Locating the pressure at which InAgS2 (R-3m) reaches a set Fermi velocity

We search for the pressure that brings the Fermi velocity of InAgS2 (R-3m) to 4.07 ×10⁵ m/s, allowing 0.04 ×10⁵ m/s, using PBEsol in SIESTA 5.4.2. Runs are possible only at 0, 4, 8 and 16 GPa, so the answer is limited to these settings.

Starting from 0 GPa, the calculation returns 3.35 ×10⁵ m/s. Run one was made at the edge of the available settings. Its value was too low, which leaves settings on one side only. Setting 8 GPa comes next and gives 3.80 ×10⁵ m/s. From the last two runs, a linear estimate gives 12.8 GPa. At 16 GPa, the closest available setting, the result is 4.08 ×10⁵ m/s. With this, the target is met and the search is complete.